Adjusting biaxial strain in the (001) plane to obtain a given minimum direct gap for MgZnSe2 (P-4m2)

The question taken up next concerns MgZnSe2 (P-4m2): which biaxial strain in the (001) plane gives it a minimum direct gap of 1.709 eV, to within 0.008 eV? It is settled by calculations with WC in SIESTA. Calculations are available at 0, +0.75, +1.5 and +2.25 % and at no other settings.

Starting at 0 % gives a value of 1.817 eV.

Too high a value from the first run, made at the end of the available range, leaves only one direction open. The next run therefore uses +1.5 % and gives 1.713 eV. Since this falls within the tolerance, the search is complete.